## The thickness of a film with (11-20) faces that gives CdCN2 (R-3m) a chosen ionisation energy

The aim is to find the thickness of a film with (11-20) faces at which the ionisation energy of CdCN2 (R-3m) reaches 5.032 eV, within 0.005 eV. Calculations with PBEsol in the unnamed plane-wave code answer this. Only the settings 5.3, 8.8, 12.3 and 15.9 Å were available for the runs.

The starting point is 15.9 Å. It gives 4.935 eV. Since the first setting lies at one end of the range, a result that is too low leaves only one side open. The search moves to 8.8 Å. This run gives 4.999 eV.

The result moved toward the target but fell short. We continue to 5.3 Å. This gives 5.032 eV. The tolerance is met, and the search stops after three runs.